**Finding the biaxial strain in the (001) plane at which NaAg4Br5 (C2/m) reaches a set volume per atom**

I want the biaxial strain in the (001) plane that brings the volume per atom of NaAg4Br5 (C2/m) to 25.1 Å³, within 0.1 Å³, and I find it through GFN1-xTB calculations in tblite. Runs are possible at 0, +0.8, +1.6 and +2.4 %, and at no settings outside this list.

At +0.8 %, the first calculation yields 24.8 Å³.

The value so far is too low. Since stretching a crystal usually gives it more volume, I moved to +2.4 %, which gave 25.1 Å³.

So the answer is +2.4 %, with 25.1 Å³, found in two runs.